# Strain along [001] under uniaxial stress as a means of setting the Fermi velocity of TiN (rock salt)

Using Elk 10.4.9 at the PBEsol level, we search for the strain along [001] under uniaxial stress at which the Fermi velocity of TiN (rock salt) equals 7.191 ×10⁵ m/s within 0.010 ×10⁵ m/s. Runs could be performed exclusively at 0, +1.2, +2.4 and +3.6 %, and no intermediate settings were considered.

We begin at 0 %, which gives 7.370 ×10⁵ m/s. A result that is too high at the outermost setting leaves only one direction open. The subsequent run therefore used +2.4 %, for which the value was 7.193 ×10⁵ m/s. The result agrees with the target of 7.191 ×10⁵ m/s within the tolerance, which concludes the search.